This experiment determines, with PBEsol in the unnamed plane-wave code, the pressure at which ErGa3 (Cu3Au type) has a lattice parameter a within 0.01 Å of 3.96 Å. The available settings are limited to 0, 5, 10 and 15 GPa, and each run uses one of these.

Starting at 0 GPa, the calculation yields 4.16 Å.

At this stage the result is too high, and pressure usually shortens the lattice parameters. Setting 10 GPa is therefore run next. It gives 4.02 Å.

Estimate (straight line through the last two runs): about 14.3 GPa. Next run at 15 GPa, nearest available. Result: 3.96 Å.

The result agrees with the target of 3.96 Å to within the tolerance, so the search is complete after three runs.